To find a crystal among 11 crystals that contain niobium whose maximum zone-centre phonon frequency without LO shift equals 252 cm⁻¹ within 20 cm⁻¹, we calculated the maximum zone-centre phonon frequency without LO shift candidate by candidate using PBEsol in VASP.

Earlier calculations provide the mean nearest-neighbour distance for each candidate, and these values are collected in the following table.

| candidate | structure | mean nearest-neighbour distance (Å) |
|---|---|---|
| Ba2Nb2O7 | C2/m | 1.9858 |
| TaNb | P2_1/m | 2.8170 |
| NbWSi4 | Cmmm | 2.6420 |
| Ta2NbCN2 | P3m1 | 2.2115 |
| TaNbTl2O6 | P4/mmm | 2.1826 |
| ScNbC2 | R-3m | 2.2362 |
| TaNb2CN2 | P3m1 | 2.2135 |
| Nb6CN2 | P-31m | 2.1520 |
| NbIr | Pmma | 2.7437 |
| Li3NbTe3S | R3m | 2.4543 |
| NbB2 | P6/mmm | 2.0010 |

Earlier results for crystals that contain niobium show that those with a larger mean nearest-neighbour distance mostly have a lower maximum zone-centre phonon frequency without LO shift, and this trend guided the choice among the candidates.

The search started with Li3NbTe3S, whose maximum zone-centre phonon frequency without LO shift comes out as 455 cm⁻¹.

As the value lies above the target, the search continued with NbIr, which has a larger mean nearest-neighbour distance of 2.7437 Å and gives 220 cm⁻¹.

A straight line through the last two results puts the target at a mean nearest-neighbour distance of about 2.7043 Å. Of the candidates left, NbWSi4 comes nearest, with 2.6420 Å. It gives 400 cm⁻¹.

With the aim of reaching 252 cm⁻¹, the search was guided by a rule that, together with the values computed so far, narrows the mean nearest-neighbour distance of the wanted crystal to between 2.6420 Å and 2.7437 Å. Since no candidate left untried has a mean nearest-neighbour distance in this window, the search stops at this point. In three runs, the nearest value was 220 cm⁻¹, found for NbIr.